## Search over pressure for a target lattice parameter c of GaB3P2N2 (Amm2)

I wanted to find the pressure at which GaB3P2N2 (Amm2) had a lattice parameter c of 8.7785 Å, to within 0.0030 Å, and ran PBEsol calculations in Quantum ESPRESSO to find it. The set of settings open to calculation was 0, 1.5, 3 and 4.5 GPa, and nothing else.

I started at 0 GPa, which gave 8.8186 Å. The result so far was too high, and pressure usually shortens the lattice parameters. That pointed to 3 GPa as the next setting, which gave 8.7786 Å. That matched the target of 8.7785 Å within the tolerance, so I stopped.